Tuning the volume per atom of Sr2MoO4 (I4/mmm) by pressure

Calculations with LDA in SIESTA were used to locate the pressure at which the volume per atom of Sr2MoO4 (I4/mmm) came to 13.333 Å³, within 0.020 Å³. Only the settings 0, 2, 4 and 6 GPa were available for the calculations.

At 0 GPa, the initial run resulted in 13.500 Å³. The value obtained so far was too high. Since pressure lowers the volume per atom, the search moved to 4 GPa, which gave 13.192 Å³. A straight line through the last two runs reached the target at about 2.2 GPa. The nearest available setting, 2 GPa, gave 13.341 Å³. With this value within the tolerance, the search ended.

Each run reported above appears in the table below, listed in the order in which it was made.

\begin{tabular}{lr}
\hline
pressure (GPa) & volume per atom (Å³) \\
\hline
0 & 13.500 \\
4 & 13.192 \\
2 & 13.341 \\
\hline
\end{tabular}